The question was which of 13 crystals that contain indium had a band gap of 1.26 eV, within 0.07 eV. We calculated the band gap one candidate at a time, with vdW-DF-C09 in SIESTA 5.4.2. A prior relaxation with PBEsol supplied the crystal structures.

Each candidate came with a known mean atomic mass, shown below.

| candidate | structure | mean atomic mass (u) |
|---|---|---|
| Rb2ScInF6 | Fm-3m | 44.47 |
| AlInP2 | R3m | 50.94 |
| Sc3In2N5 | I4/mmm | 43.45 |
| ScInAg2F6 | Fm-3m | 48.95 |
| GaInO3 | Cm | 46.51 |
| In4Cu3Au | P3m1 | 105.86 |
| Al2GaIn3N6 | P3m1 | 46.02 |
| GaIn2Sb3 | Cmcm | 110.77 |
| ScInTl2F6 | Fm-3m | 68.25 |
| Ga3In4As7 | R3m | 85.21 |
| In2BSb3 | P-3m1 | 100.95 |
| In4AuPd3 | P3m1 | 121.94 |
| In2O3 | Pbcn | 55.53 |

For crystals that contain indium, earlier data linked mean atomic mass and band gap. A higher mean atomic mass mostly came with a smaller band gap. That guided which candidate we tried. First came Rb2ScInF6. Its band gap was 3.75 eV. Too high. The next candidate needed a higher mean atomic mass. In4Cu3Au had 105.86 u and gave 0.00 eV. Fitting a straight line to the last two results gave a mean atomic mass of about 85.23 u. The next run was on Ga3In4As7, with 85.21 u. The value was 0.00 eV. The value fell short, so we moved to a lower mean atomic mass. AlInP2, at 50.94 u, gave 1.31 eV. This was the crystal we were looking for. The search stopped.